The candidates are 12 crystals that contain tellurium, and the target is a band gap of 2.5 eV, within 0.1 eV. Calculations with SCAN in GPAW treat them one at a time. The crystal structures had been relaxed beforehand with PBE. Each candidate comes with a known mean atomic mass, listed here.

```
candidate  structure  mean atomic mass (u)
AuSbTe2          R3m                   143
BeTe        wurtzite                    68
BeCdTeSe        P3m1                    82
ZnCd3Te4       P-43m                   114
Cd2TeSe        P-4m2                   108
Ge3SnTe4        Cmmm                   106
CuGe3Te4        Cmmm                    99
MgCdTe2          R3m                    98
ZnTe        wurtzite                    96
Mg4TeSeS2         Pm                    46
Zn4TeSeS2         Pm                    67
Mn2TeS         P-6m2                    67
```

Earlier results for crystals that contain tellurium show that those with a higher mean atomic mass mostly have a smaller band gap, and this guides the choice of candidates. For ZnCd3Te4, the first candidate, the result is 0.9 eV. A value that is too low calls for a lower mean atomic mass, so BeTe, whose mean atomic mass is 68 u, is calculated next, giving 2.5 eV. This crystal is the one sought, which ends the search after two runs.